**Adjusting biaxial strain in the (001) plane to reach a chosen volume per atom in MgCd3S4 (Cmmm)**

Aim of this series: the biaxial strain in the (001) plane giving MgCd3S4 (Cmmm) a volume per atom of 18.339 Å³ within 0.040 Å³, found from runs with PBEsol in GPAW 26.7.0. Settings available for the runs: -3.6, -2.4, -1.2 and 0 %. Nothing in between could be run.

Run 1 was made at 0 % and gave 19.117 Å³. So far the result was too high. It is known that stretching a crystal usually gives it more volume. On that basis -1.2 % was chosen next. It gave 18.852 Å³.

A straight line through the last two runs reached the target at about -3.5 %. The nearest available setting was -3.6 %, which gave 18.353 Å³. This result was close enough to the target of 18.339 Å³, within the tolerance, and the search was finished.